Finding the number of layers that gives CdCl2 (R-3m) a chosen electron affinity

Calculations with LDA in VASP are used to answer one question: at which number of layers does CdCl2 (R-3m) reach an electron affinity of 4.834 eV, within 0.020 eV? A different method, PBE+D3(BJ), was used to relax the structures first. Runs can only be made at 1, 2, 3 and 4 layers.

Our first run is at 2 layers. It yields 4.694 eV. The result is too low, but one point alone does not show the direction. A second run at 4 layers gives 4.834 eV. This meets the target of 4.834 eV within the tolerance. The search took two runs.